### Search among crystals that contain sulfur for a target minimum direct gap

Among 16 crystals that contain sulfur, a crystal with a minimum direct gap of 1.074 eV, within 0.080 eV, is sought. Calculations with PBE+D3 in CP2K are carried out for one candidate after another. The geometries were taken from an earlier relaxation with PBE.

The candidates are listed below together with their known mean atomic mass.

```
candidate	structure	mean atomic mass (u)
Li4SiGeS6	Cm	26.74
In2S3	R-3c	65.16
Mg5SeS4	R3m	32.87
Zn5SeS4	R3m	53.41
Sn4Se5S3	Cm	80.49
Mg2Zn5Te6S	R3m	83.80
Cd3HgSe2S2	Cm	94.99
ZnS	P6_3mc	48.72
CdS	P6_3mc	72.23
AgPS3	C2/m	47.00
AlGaIn2S6	Cm	51.87
KAu3S2	C2/m	115.69
BaSeS	Cc	82.79
Zn2CdS3	R3	56.56
MgZn3Te2S2	P3m1	67.47
GaInS3	Cm	56.14
```

The choice was guided by earlier results for crystals that contain sulfur, in which the minimum direct gap is mostly smaller where the mean atomic mass is higher.

1. For the first candidate, Li4SiGeS6, a value of 2.394 eV is found.
2. The last value lies above the target. Moving to a higher mean atomic mass, CdS (72.23 u) is calculated, and 1.044 eV is obtained.

The target of 1.074 eV is matched within the tolerance by this crystal, and the search was closed after two runs.